**Adjusting the pressure to set the volume per atom of Ba2SrO3 (P-3m1)**

To determine at which pressure the volume per atom of Ba2SrO3 (P-3m1) comes to 19.586 Å³ (within 0.050 Å³), we performed a series of PBE calculations with VASP 6.6.1. Runs can be carried out only at 0, 1, 2, 3 and 4 GPa, with no intermediate settings.

Starting at 0 GPa, we obtain 20.578 Å³. It is known that pressure lowers the volume per atom. As the value reached so far is too high, the search moves to the side this points to, where 2 GPa gives 20.049 Å³. A straight line through the last two runs reaches the target at about 3.8 GPa. The nearest available setting is 4 GPa, which gives 19.587 Å³. This value is within the tolerance, so the search ends after three runs.